**Dependence of the in-plane stress of Sc2AlInO6 (R3) on biaxial strain in the (0001) plane**

This section finds, by r2SCAN calculations in VASP 6.6.1, the biaxial strain in the (0001) plane at which the in-plane stress of Sc2AlInO6 (R3) comes within 0.80 GPa of -8.31 GPa. Calculations are available only at -2, -1, +1 and +2 %.

An initial calculation at +2 % gives 8.16 GPa. It is known that more stretching needs more tensile stress. As the value so far is too high, the search continued with +1 %. The result was 4.23 GPa. The straight line through the previous two results meets the target at roughly -2.2 %, so the next run is at -2 %, the closest setting available. It gives -8.71 GPa. This is within the tolerance of the target, and the search ends.